To find a crystal with a substitution energy of 3.9 eV, within 0.2 eV, candidates from a set of 8 gallium-doped crystals are calculated one by one. The calculations use PBEsol in Quantum ESPRESSO 7.5. Earlier calculations give the distance to the site's neighbours for every candidate, as shown in the following table.

| candidate | crystal structure | defect | mean distance to neighbours (Å) |
|---|---|---|---|
| MoSiC2 | P3m1 | Ga-doped, cell of 32 atoms | 2.02 |
| AlF3 | R-3c | Ga-doped, cell of 32 atoms | 1.88 |
| Cd2HgSeS2 | P3m1 | Ga-doped, cell of 24 atoms | 2.42 |
| LiNbO3 | R3c | Ga-doped, cell of 40 atoms | 1.98 |
| AlInAs2 | P-4m2 | Ga-doped, cell of 32 atoms | 2.47 |
| CaSiSnO5 | C2/c | Ga-doped, cell of 32 atoms | 1.84 |
| Zn3Cd3TeS5 | P3m1 | Ga-doped, cell of 36 atoms | 2.43 |
| ScZnInO4 | R3m | Ga-doped, cell of 28 atoms | 1.91 |

Within gallium-doped crystals, previous results show an opposite trend between the two properties: as the distance to the site's neighbours increases, the substitution energy mostly decreases. The next candidate is chosen with this in mind.

The first candidate is Ga-doped MoSiC2, and its substitution energy comes out as 1.6 eV. To bring the result up, the search picks a crystal with a smaller distance to the site's neighbours: Ga-doped CaSiSnO5 (1.84 Å). It gives 5.5 eV. Drawing a straight line through the last two points gives a distance to the site's neighbours of roughly 1.91 Å for the target, and the nearest remaining candidate, Ga-doped ScZnInO4 (1.91 Å), yields -0.1 eV. A linear estimate from the last two results places the target near a distance to the site's neighbours of 1.86 Å. The closest remaining candidate is Ga-doped AlF3, at 1.88 Å. It gives 3.9 eV. It matches the target of 3.9 eV, so the search ends here.